Finding a target surface energy in films with (11-20) faces

Which of 15 films with (11-20) faces has a surface energy of 1.345 J/m², within 0.050 J/m²? We calculate the surface energy one candidate at a time with PET-OMAD-S in UPET 0.3.1.

The table lists the mean nearest-neighbour distance of each candidate from earlier calculations.

| candidate | crystal structure | film | mean nearest-neighbour distance (Å) |
|---|---|---|---|
| AlBAs2(11-20) | R3m | 16.4 Å | 2.1623 |
| LiCuPb(11-20) | P6_3/mmc | 4.7 Å | 2.6909 |
| Zn2CdSe3(11-20) | P3m1 | 8.3 Å | 2.4308 |
| Ga4C3(11-20) | R-3m | 6.7 Å | 1.9611 |
| Al4CuIr(11-20) | R-3m | 6.2 Å | 2.4588 |
| Cd2TeSe(11-20) | P3m1 | 4.4 Å | 2.6151 |
| GeSn2Te2Se(11-20) | P3m1 | 8.5 Å | 2.7787 |
| CdSiCS(11-20) | P3m1 | 8.3 Å | 2.0351 |
| MgZn2SeS2(11-20) | P3m1 | 7.9 Å | 2.3216 |
| AlBPN(11-20) | P3m1 | 6.3 Å | 1.6929 |
| LuScBiSb(11-20) | R3m | 8.6 Å | 2.8920 |
| CaLiAlF6(11-20) | P312 | 10.0 Å | 1.8365 |
| CdPbTe2(11-20) | R-3m | 8.8 Å | 2.8668 |
| CaScTlN2(11-20) | R3m | 5.1 Å | 2.1314 |
| HfVN2(11-20) | P-6m2 | 4.5 Å | 1.9500 |

Among films with (11-20) faces, mean nearest-neighbour distance and surface energy mostly move in opposite directions: a larger mean nearest-neighbour distance tends to mean a lower surface energy. This guides our choice. The first candidate is GeSn2Te2Se(11-20). Its surface energy comes out as 0.283 J/m². Below target. CaScTlN2(11-20) has a smaller mean nearest-neighbour distance, 2.1314 Å, and gives 1.395 J/m². That matches 1.345 J/m². The search ends after two runs.